The in-plane stress of HfNi2Si2 (I4/mmm) is to reach -3.985 GPa, within 0.400 GPa, by choice of the biaxial strain in the (001) plane. Runs use PBE in VASP. No settings other than -1.6, -0.8, +0.8 and +1.6 % are available for runs.

The first run, at -0.8 %, gives -1.793 GPa.

So far the result is too high, and because more stretching needs more tensile stress, the search moves to -1.6 %: -3.736 GPa.

This is within the tolerance. The search is complete after two runs.